**Search over biaxial strain in the (0001) plane for a given lattice thermal conductivity at 300 K of AlN (wurtzite)**

For AlN (wurtzite), the biaxial strain in the (0001) plane is sought at which the lattice thermal conductivity at 300 K equals 297 W/(m K) within 6 W/(m K). The search uses PET-OMat-S as implemented in UPET 0.3.1. Calculations can be run only at the following settings: -2, -1, 0, +1 and +2 %.

Run one is made at -2 % and gives 329 W/(m K). The first run was made at one end of the range of settings, and its value came out too high. Only settings on one side of it therefore remain, so -1 % was run next, giving 300 W/(m K). This falls within tolerance, so the search is complete after two runs.